**MgGeN2 (Pna2_1): finding the strain along [010] under uniaxial stress that gives the wanted volume per atom**

Goal: a volume per atom of 11.786 Å³ for MgGeN2 (Pna2_1), within 0.008 Å³, by adjusting the strain along [010] under uniaxial stress. Calculations: PBEsol, VASP 6.6.1. Runs are possible at 0, +1, +2 and +3 % and at no other settings.

First run: 0 %, result 11.771 Å³.

The result so far is too low. Since stretching a crystal usually gives it more volume, I moved to +2 %, which gives 11.847 Å³.

The target lies between the results at 0 % and +2 %, so I tried +1 %, in between. It gives 11.810 Å³.

The two neighbouring settings 0 % and +1 % enclose the target of 11.786 Å³, but both results miss it by more than the tolerance. The best I have is 0 %, which gives 11.771 Å³. By linear interpolation, the target would sit at about +0.4 %.